Problem: find the strain along [110] under uniaxial stress for which the calculated onset of strong absorption of Ba2SnO4 (I4/mmm) lies within 0.01 eV of 5.34 eV. Method: HSE06, in VASP. Only the following settings are available for runs: -1, 0, +1 and +2 %.

Starting at 0 %, we find 5.37 eV.

The value is above the target. With only one run we do not yet know the direction, so we try −1 % and obtain 5.44 eV.

Since the value moved the wrong way, the next setting is +1 %, on the other side. The result is 5.32 eV.

The available settings 0 % and +1 % are neighbours, and the target of 5.34 eV lies between their results, yet neither result is within the tolerance. The closest of the two is +1 %, with 5.32 eV. A straight line between the two results reaches the target at about +0.6 %.